**Which of the crystals that contain magnesium has the wanted effective electron mass**

We searched 10 crystals that contain magnesium for one with an effective electron mass of 0.21 mₑ, within 0.02 mₑ, computing the effective electron mass of each candidate in turn with r2SCAN in the unnamed code. The band gap of every candidate is available from earlier calculations and is collected here.

| candidate | structure | band gap (eV) |
|---|---|---|
| MgBeGe2As4 | I-4 | 0.9 |
| MgHfO3 | P4/mbm | 2.7 |
| Mg2ZnC3N6 | C2/m | 3.5 |
| BaMg3Nb2Al2O12 | I4mm | 1.3 |
| BaSr2MgSn2O8 | P-3m1 | 2.9 |
| KMgBi | P4/nmm | 1.0 |
| MgAg2GeSe2S2 | Fmm2 | 0.8 |
| Mg2ZrHfO6 | Fm-3m | 1.5 |
| MgZnSe2 | P3m1 | 2.2 |
| MgSb2O6 | C2/m | 2.1 |

Earlier results for crystals that contain magnesium show that those with a larger band gap mostly have a larger effective electron mass, which guides the choice among these candidates.

We started with MgSb2O6, which gives 0.32 mₑ. Too high, so a smaller band gap was needed next. Mg2ZrHfO6, with a band gap of 1.5 eV, yields 0.30 mₑ. The value is above the target, and the next candidate therefore has a smaller band gap. For BaMg3Nb2Al2O12, with 1.3 eV, the result is 0.61 mₑ. With BaMg3Nb2Al2O12 the value moved the wrong way, so the band gap is not the only factor at work, and we carried on with the remaining candidates. Since the result is too high, we chose MgAg2GeSe2S2, whose band gap is smaller at 0.8 eV, and obtained 0.17 mₑ. Joining the last two results by a straight line suggests a band gap of roughly 0.8 eV. The closest remaining candidate is MgBeGe2As4, at 0.9 eV, which yields 0.21 mₑ. The result falls within the tolerance, so this is the crystal the search was looking for.